We want to find the share of Sc replaced by Ga that brings the density of Sc2GeO5 (C2/c) to 4.03 g/cm³, with a tolerance of 0.07 g/cm³, using PBEsol calculations in the unnamed code. The setting cannot be varied freely here, because results can be obtained at 0, 33.3, 41.7 and 100 % and at no other values.

The first run, at 33.3 %, gives 4.44 g/cm³. We are above the target and do not yet know the direction to move in, so we calculate at 41.7 % as well and get 4.56 g/cm³.

The straight line through the two latest runs meets the target at about 4.6 %. Taking the nearest available setting, 0 %, we find 4.00 g/cm³. The result is within the tolerance of the target, so we stop here, having made three runs.